At which biaxial strain in the (0001) plane does the band gap of AlGaO3 (R3c) reach 3.86 eV, within 0.03 eV? This is answered with PBEsol calculations in VASP. The accessible settings are limited to -1.2, 0, +1.2 and +2.4 %, and no intermediate values can be run.

At +1.2 %, the first run gives 3.68 eV. A second run at 0 % is needed, as the value is too low and one point does not show the direction. It gives 3.87 eV. That result lies within the tolerance, so the search stops here after two runs. By interpolation, the setting for exactly 3.86 eV is about +0.06 %.